The task is to find, among 11 crystals of space group Pm, a crystal whose band gap lies within 0.100 eV of 2.883 eV. Candidates are calculated one after the other with HSE06@PBE in GPAW 26.7.0. Structural relaxation had been done earlier, with PBEsol. The mean atomic mass of each candidate is already known and is listed below.

| candidate | mean atomic mass (u) |
|---|---|
| K2PNO6 | 21.92 |
| HfSi2N4 | 41.53 |
| ZnBe3O4 | 19.55 |
| Na2PNO6 | 18.70 |
| Sr2SeSO6 | 38.23 |
| Al2In2AsP3 | 56.43 |
| Rb2PNO6 | 31.19 |
| MgZn7O8 | 38.12 |
| AlGa2In5P8 | 61.77 |
| Al2GaAsN4 | 31.83 |
| Zn3CdS4 | 54.60 |

Since earlier results for crystals of space group Pm show that those with a higher mean atomic mass mostly have a smaller band gap, the mean atomic mass of each candidate offered a guide to where its band gap would lie.

Starting with Na2PNO6, the calculation gives 5.203 eV.

This is too high, so a crystal with a higher mean atomic mass is next: Sr2SeSO6, whose mean atomic mass is 38.23 u. It gives 5.213 eV.

Contrary to the rule of thumb, Sr2SeSO6 lies further from the target, which shows that the mean atomic mass alone does not decide the result. The search goes on. With the value too high, a candidate with a higher mean atomic mass follows. Al2In2AsP3, whose mean atomic mass is 56.43 u, gives 1.702 eV.

According to a straight line through the last two results, a mean atomic mass of about 50.31 u should meet the target. The closest of the remaining crystals is Zn3CdS4, with 54.60 u, which gives 2.908 eV.

This matches the target of 2.883 eV, so the search stops with this crystal.